Goal: a maximum zone-centre phonon frequency without LO shift of 331.11 cm⁻¹, within 20.00 cm⁻¹, among 9 crystals of space group P-3m1. Candidates are calculated singly with PET-OMAD-S in UPET 0.3.1.

The bulk modulus of every candidate is already known from earlier calculations. The table lists these values.

```json
[
  {"candidate": "Cd3TeSe2", "bulk modulus (GPa)": 61.92},
  {"candidate": "Ti4W5", "bulk modulus (GPa)": 185.93},
  {"candidate": "Hf2TiC2N", "bulk modulus (GPa)": 241.30},
  {"candidate": "NbGaTe2", "bulk modulus (GPa)": 42.01},
  {"candidate": "ZrTiMo4N6", "bulk modulus (GPa)": 310.06},
  {"candidate": "Mg3As2", "bulk modulus (GPa)": 54.07},
  {"candidate": "Al2CuRu3", "bulk modulus (GPa)": 209.84},
  {"candidate": "Ti3Mo3C2O4", "bulk modulus (GPa)": 256.83},
  {"candidate": "Hf2TaC3", "bulk modulus (GPa)": 255.18}
]
```

Earlier results hold a useful trend for crystals of space group P-3m1. Their maximum zone-centre phonon frequencies without LO shift mostly rise with their bulk moduli, so a higher bulk modulus points to a higher maximum zone-centre phonon frequency without LO shift, and this guides the choice.

1. We start with Ti3Mo3C2O4 and obtain 687.89 cm⁻¹.
2. This is too high, so the next candidate has a lower bulk modulus: Ti4W5, at 185.93 GPa. It gives 255.06 cm⁻¹.
3. The linear estimate from the last two results places the target near a bulk modulus of 198.39 GPa. The closest candidate left is Al2CuRu3 (209.84 GPa), which yields 341.66 cm⁻¹.

This is the crystal sought. It was found after three runs.